To determine at which share of Ni replaced by Pd the lattice parameter c of Cs2Ni3Se4 (Fmmm) comes to 14.646 Å (within 0.020 Å), we performed a series of SevenNet-0 calculations with SevenNet 0.13.0. Runs can be carried out only at 0, 33.3, 66.7 and 100 %, with no intermediate settings.

The first run, at 66.7 %, gives 14.737 Å.
Being too high, this value called for a second run to establish the direction, and at 33.3 % we find 14.785 Å.
The direction proved wrong, so we continued at 100 %, on the opposite side, where the result is 14.647 Å.
With 14.647 Å at 100 %, the target of 14.646 Å is reached after three runs.